Finding the pressure that gives Ba2ZrTiSe6 (Pmm2) a chosen lattice parameter b

At which pressure does the lattice parameter b of Ba2ZrTiSe6 (Pmm2) reach 10.259 Å, to within 0.010 Å? Calculations with PET-OMat-S in UPET answer this. The choice is restricted to 0, 1.5, 3 and 6 GPa.

The search begins at 6 GPa, which gives 9.998 Å. The value so far is too low. Since pressure usually shortens the lattice parameters, the next setting is 1.5 GPa, on the side this points to. It gives 10.191 Å. Drawing a straight line through the last two results puts the target near -0.1 GPa. At 0 GPa, the nearest available, the value is 10.265 Å. This is close enough, and the search ends.

Each run is listed below in the order it was done.

\begin{tabular}{lr}
\hline
pressure (GPa) & b (Å) \\
\hline
6 & 9.998 \\
1.5 & 10.191 \\
0 & 10.265 \\
\hline
\end{tabular}